In-plane stress of Cu2AgAu (Pmm2) as a function of biaxial strain in the (001) plane

The aim was to find the biaxial strain in the (001) plane at which the in-plane stress of Cu2AgAu (Pmm2) reached -0.80 GPa, within 0.20 GPa. This was answered with PBE calculations in CP2K 2026.2. No runs were possible between or beyond the listed settings, which were -1, -0.5, +0.5 and +1 %.

The search began at +0.5 %, which gave 0.91 GPa. The result up to this point was too high, and more stretching needs more tensile stress. The search therefore went on with -1 %, which gave -1.93 GPa.

The last two runs, joined by a straight line, met the target near -0.40 %. The next run used -0.5 %, as near as was available, and gave -0.94 GPa. This was close enough to -0.80 GPa, and the search was closed after three runs.